## Finding the biaxial strain in the (001) plane that gives Co2NiCu (Pmm2) a chosen mean nearest-neighbour distance

The goal here is to find the biaxial strain in the (001) plane at which Co2NiCu (Pmm2) has a mean nearest-neighbour distance of 2.4461 Å, within 0.0040 Å. We answer this with EAM, using LAMMPS. You may choose only among -3.6, -2.4, -1.2 and 0 %, since no other settings can be run.

As a starting point, we take 0 %. The result is 2.5007 Å. To correct a value that is too high, we use the fact that stretching a crystal usually moves its atoms apart. This leads to -1.2 %, and the run gives 2.4755 Å.

If we draw a straight line through the last two results, it meets the target at roughly -2.6 %. We use the closest setting, -2.4 %, and obtain 2.4455 Å. With this result close enough to 2.4461 Å, the search ends after three runs.